We seek the biaxial strain in the (0001) plane at which NbW2CN2 (P-6m2) has a volume per atom of 10.134 Å³, to within 0.020 Å³, and we use PET-OMAD-S in UPET to find it. The setting must come from the list -2.4, -1.6, -0.8 and 0 %, as these are the only values at which a run is possible.

We begin at 0 % and obtain 10.352 Å³. The value so far is too high. Since stretching a crystal usually gives it more volume, the next run moves to -0.8 %, which gives 10.238 Å³.

Drawing a straight line through the last two results, we expect the target at about -1.53 %. The nearest setting we can use is -1.6 %, which yields 10.125 Å³. This meets the target 10.134 Å³ within the tolerance and ends the search after three runs.